Selection by bulk modulus among crystals of space group P4/mmm that contain palladium

The search concerns which of 13 crystals of space group P4/mmm that contain palladium has a bulk modulus of 173.06 GPa to within 6.00 GPa. Candidates are evaluated one by one using MACE-MPA-0 in MACE.

The following table lists the candidates together with their formation energy, taken from earlier calculations.

```
candidate  formation energy (eV/atom)
TiCdPd2                       -0.5242
FeNiPdPt                      -0.1072
Al2Pd9Ge                      -0.5345
V3Zn8Pd                       -0.0562
MgGa6Pd                       -0.2092
FePdIr6                        0.0532
Fe2PdIr                       -0.0233
TiFePd6                       -0.3754
FeCoNi5Pd                     -0.0116
Mg2ZnPd                       -0.4287
Fe2PdRh                       -0.0267
CoPdSn4                       -0.2324
NiPdSn4                       -0.2717
```

In previous results for crystals of space group P4/mmm that contain palladium, the formation energy and the bulk modulus tend to rise together, so a higher formation energy is taken to indicate a higher bulk modulus when candidates are selected. Calculation of the first candidate, V3Zn8Pd, gives 122.22 GPa. A higher formation energy is sought next because the value is too low, and FeCoNi5Pd, with a formation energy of -0.0116 eV/atom, gives 206.38 GPa. The target is estimated at a formation energy of about -0.0293 eV/atom by a straight line through the last two points, and Fe2PdRh, with -0.0267 eV/atom, is the closest remaining choice. It gives 161.83 GPa. The value falls short of the target, so a candidate with a higher formation energy is chosen. For Fe2PdIr (-0.0233 eV/atom), 167.06 GPa is obtained. This result is within the tolerance, so this crystal was identified as the one sought.